The question was at which share of Si replaced by As the lattice parameter a of Ta3WSi2 (C2) reaches 7.879 Å, to within 0.002 Å. I've tried to answer it with PET-OMAD-S calculations in UPET. The calculations can only be run at 0, 8.33, 12.5 and 25 %.

To begin with I did a run at 12.5 % and got 7.886 Å. That is above the target. To see which way the value moves, a second run was needed, and at 8.33 % it gave 7.882 Å. The last step helped but fell short, so the next run went further, to 0 %. The result was 7.874 Å. So the search ends without a match. The target, 7.879 Å, falls between the results for the neighbouring settings 0 % and 8.33 %, and neither is within the tolerance. The closest result is 7.882 Å, for 8.33 %. On a straight line between the two, the target would be met at about 5.2 %.